**Searching crystals of space group Pnma for a wanted effective electron mass**

Among 12 crystals of space group Pnma, we look for one whose effective electron mass comes to 1.26 mₑ, with a tolerance of 0.03 mₑ. We compute the effective electron mass candidate by candidate, using PBE in CP2K. The following table shows the band gap of the candidates, which earlier calculations provide.

\begin{tabular}{lr}
\hline
candidate & band gap (eV) \\
\hline
YF3 & 7.6 \\
TlAgTe & 0.6 \\
Al2SnO5 & 2.4 \\
GeAs2S4 & 0.7 \\
CaZrO3 & 4.0 \\
PbAs2S4 & 0.8 \\
CaZrS3 & 1.2 \\
CsSrBr3 & 4.4 \\
Al2GeO5 & 3.6 \\
SrCaSn & 0.3 \\
SnAs2S4 & 0.7 \\
SrCaSi & 0.5 \\
\hline
\end{tabular}

Among crystals of space group Pnma, a larger band gap mostly goes with a larger effective electron mass, according to earlier results. This guides which candidate I pick next.

For the first candidate, Al2SnO5, we obtain 0.36 mₑ. Since the last value is too low, the next candidate is YF3, with a larger band gap of 7.6 eV. We obtain 1.27 mₑ. This matches 1.26 mₑ within the tolerance, so the search ends here after two runs.